Our target is a density of 2.4 g/cm³, with a tolerance of 0.1 g/cm³, somewhere among 11 crystals of space group I-4. We calculate the candidates one by one with MS1 in VASP 6.6.1.

For every candidate, the mean atomic mass is known beforehand and given below.

```
candidate   mean atomic mass (u)
Si9Sn                         37
MgGa2Se4                      69
MgGa2Te4                      96
Cu2ZnSnS4                     55
Cd2SnPbP4                     84
ZnCuAgSnS4                    60
Be2SiSnSb4                    81
Be2SiSnAs4                    58
Si9Ge                         33
Si9C                          26
Cd2SiGeP4                     56
```

The search is guided by a trend seen in earlier results for crystals of space group I-4. Those with a higher mean atomic mass mostly also have a higher density. First up is MgGa2Te4, with a result of 4.8 g/cm³. Since the value is too high, we pick Si9Sn, whose mean atomic mass is lower at 37 u. The calculation gives 2.9 g/cm³. Too high, so we choose a lower mean atomic mass. The next candidate is Si9C (26 u), which gives 2.5 g/cm³. This crystal therefore meets the target of 2.4 g/cm³, and the search is complete after three runs.